For AlBPN (P3m1), we search for the biaxial strain in the (0001) plane that gives a density of 2.80 g/cm³, within 0.01 g/cm³. Each run uses PW91 in SIESTA 5.4.2. We pick the answer from 0, +0.8, +1.6 and +2.4 %, because those are the only settings we can run.

Our first run uses 0 % and returns 2.92 g/cm³. So far the result is too high. We know that stretching a crystal usually lowers its density, so the next run uses +1.6 % and gives 2.84 g/cm³. The linear estimate from the last two runs points to about +2.40 %, so we run the nearest setting, +2.4 %, and get 2.80 g/cm³. This lies within the tolerance, so the search stops here after three runs.